# Finding the right biaxial strain in the (100) plane for a chosen band gap in Ga2AsP (P-4m2)

We look for the biaxial strain in the (100) plane that gives Ga2AsP (P-4m2) a band gap of 0.65 eV, within 0.02 eV. Each run is a PBEsol calculation in Quantum ESPRESSO 7.5. Runs were possible at a fixed set of settings only. These were -1, 0, +1 and +2 %.

We start at 0 %. The result is 1.04 eV. The result is above the target. We need a second point to learn the direction. At +2 %, we get 0.65 eV. That is within the tolerance, and the search ends.